Search for the shear strain between [0001] and [11-20] at which AuSn (NiAs type) reaches a given Fermi velocity

Task: find the shear strain between [0001] and [11-20] at which the Fermi velocity of AuSn (NiAs type) reaches 11.20 ×10⁵ m/s, within 0.03 ×10⁵ m/s. Each run calculates the Fermi velocity with PBEsol in the unnamed code. The available settings are 0, +1.5, +3 and +4.5 %. Runs at other settings are not possible.

The first run, at 0 %, gives 11.39 ×10⁵ m/s. Result of the first run, at the edge of the range: too high. The search therefore moves to the only side left and runs +1.5 %, obtaining 11.37 ×10⁵ m/s. Continuing in the same direction to +3 % gives 11.28 ×10⁵ m/s. Drawing a straight line through the last two runs puts the target at about +4.3 %. The run at +4.5 %, nearest to it, gives 11.15 ×10⁵ m/s. The results for +3 % and +4.5 % bracket 11.20 ×10⁵ m/s, and no setting lies between them. Both miss the tolerance. +4.5 % is the closer, at 11.15 ×10⁵ m/s. A straight line through the two results crosses the target at about +3.9 %.

The following table gives every run in order of execution.

```json
[
  {"strain (%)": 0, "mean Fermi velocity (×10⁵ m/s)": 11.39},
  {"strain (%)": 1.5, "mean Fermi velocity (×10⁵ m/s)": 11.37},
  {"strain (%)": 3, "mean Fermi velocity (×10⁵ m/s)": 11.28},
  {"strain (%)": 4.5, "mean Fermi velocity (×10⁵ m/s)": 11.15}
]
```